At which biaxial strain in the (0001) plane does the mean nearest-neighbour distance of GeSnTe2 (R-3m) reach 3.034 Å, within 0.002 Å? r2SCAN calculations in GPAW answer this. Runs are possible at -0.8, 0, +0.8 and +1.6 %, and at no other setting.

We start at 0 % and obtain 3.045 Å. We know that stretching a crystal usually moves its atoms apart. With the current value too high, this points to -0.8 %, which yields 3.034 Å. That is close enough to the target 3.034 Å, and the search ends. It takes two runs in total.